Finding a crystal with a wanted change in volume per atom among indium-doped crystals

Among 10 indium-doped crystals, which has a change in volume per atom of 0.53 %? We accept a deviation of 0.10 %. The change in volume per atom comes from PET-OMat-S calculations in UPET, one candidate at a time.

Each candidate's distance to the site's neighbours, taken from earlier calculations:

```
candidate  crystal structure                      defect  mean distance to neighbours (Å)
SiGeSnN4                  Cm  In-doped, cell of 28 atoms                             2.18
Li2SiO3               Cmc2_1  In-doped, cell of 36 atoms                             2.06
SiGe                wurtzite  In-doped, cell of 36 atoms                             2.59
Cu2GeO4             I4_1/amd  In-doped, cell of 28 atoms                             2.08
Ti3PbO8                 Cmmm  In-doped, cell of 48 atoms                             2.17
Hg4Te3Se               P-43m  In-doped, cell of 32 atoms                             2.82
Si7Ge4Sn                  Cm  In-doped, cell of 36 atoms                             2.56
AlTlS2              P6_3/mmc  In-doped, cell of 32 atoms                             2.61
Si3Ge3N8                R-3m  In-doped, cell of 28 atoms                             2.15
MgTiO3                   R3c  In-doped, cell of 40 atoms                             2.10
```

Earlier results for indium-doped crystals link the two properties: a larger distance to the site's neighbours usually means a smaller change in volume per atom. We use this to choose.

First comes In-doped Si7Ge4Sn, with a result of 1.46 %.

This lies above the target. We move to a larger distance to the site's neighbours and pick In-doped AlTlS2 (2.61 Å). It gives 2.20 %.

The result for In-doped AlTlS2 went the wrong way. The distance to the site's neighbours does not fully control the result. The search continues. We need to come down, so we choose In-doped Hg4Te3Se, whose distance to the site's neighbours is larger, at 2.82 Å. This gives 0.48 %.

That matches the target of 0.53 %. The search ends here.